Out of 10 crystals of space group I-4m2, we wanted the one whose maximum zone-centre phonon frequency without LO shift is 754.7 cm⁻¹, give or take 20.0 cm⁻¹. Each candidate was calculated in turn with PET-OMAD-S, using UPET 0.3.1. Here is the mean nearest-neighbour distance of each candidate, taken from earlier calculations:

| candidate | mean nearest-neighbour distance (Å) |
|---|---|
| ZnCd2Se3 | 2.545 |
| Al5BiSb4 | 2.676 |
| Ga5BiSb4 | 2.657 |
| VAlO4 | 1.862 |
| In5BiSb4 | 2.831 |
| Zn2CdSe2S | 2.427 |
| HfMoN | 2.113 |
| Al3Sb2P | 2.534 |
| Ta3WSi4C8 | 1.948 |
| Al2InP2N | 2.202 |

Among crystals of space group I-4m2, a larger mean nearest-neighbour distance has mostly gone with a lower maximum zone-centre phonon frequency without LO shift in earlier results. I used that to guide the choice. Starting with In5BiSb4, the calculated maximum zone-centre phonon frequency without LO shift is 177.0 cm⁻¹. That is too low, so the next candidate should have a smaller mean nearest-neighbour distance: Ta3WSi4C8, with a mean nearest-neighbour distance of 1.948 Å. It gives 749.1 cm⁻¹. This is close enough to the target of 754.7 cm⁻¹, so the search ends here, after two runs.